At which biaxial strain in the (111) plane does the density of AlCuRu (half-Heusler) reach 7.030 g/cm³, within 0.008 g/cm³? This is determined by calculations with PET-MAD-S 1.6 in UPET. No settings other than -3, -1.5, 0, +1.5 and +3 % were considered in the calculations.

The search is started at 0 %, where 7.148 g/cm³ is obtained. The next run used +3 %, which gave 7.033 g/cm³. This setting was chosen on the side indicated by physics, since stretching a crystal usually lowers its density and the preceding value was too high. This value lies within the tolerance, so the search was concluded after two runs.